# Sifting through crystals of space group P3m1 for a given elastic constant C12

The search here runs through 11 crystals of space group P3m1, looking for an elastic constant C12 of 132.64 GPa within 4.00 GPa. Each candidate is calculated in turn with PET-OMAD-S, using UPET 0.3.1. Previous calculations supply the mean nearest-neighbour distance for all of the candidates, collected here.

```
candidate   mean nearest-neighbour distance (Å)
MgCu2SeS2                                2.2995
TaSi2Ge2C                                2.1782
InB2Sb3                                  2.3885
Ga2CS                                    2.0658
Ga3AsPN                                  2.1786
AlGa2AsP2                                2.3718
MgCd5Se3S3                               2.5341
Zr3Ta2MoC6                               2.2426
GeSn                                     2.6240
KAu3IN                                   2.3890
AlWPC                                    2.1084
```

A useful pattern holds for crystals of space group P3m1 in earlier results: a larger mean nearest-neighbour distance mostly comes with a lower elastic constant C12.

First up is AlGa2AsP2, with a result of 47.87 GPa. Below the target, then. Next in line is AlWPC, chosen for its smaller mean nearest-neighbour distance of 2.1084 Å, and it gives 190.93 GPa. Going by a straight line through the last two results, the target should sit at a mean nearest-neighbour distance of about 2.2157 Å. Next comes Zr3Ta2MoC6 (2.2426 Å), giving 145.28 GPa. The last two points suggest, along a straight line, a mean nearest-neighbour distance near 2.2798 Å. Among those left, MgCu2SeS2 is closest at 2.2995 Å, and its result is 65.24 GPa. After four runs, the search ends without a match. Judging by the results so far and the rule that steered the search, the crystal being sought should have a mean nearest-neighbour distance between 2.2426 Å and 2.2995 Å, yet none of the untried candidates falls in that range. The nearest result came from Zr3Ta2MoC6, at 145.28 GPa.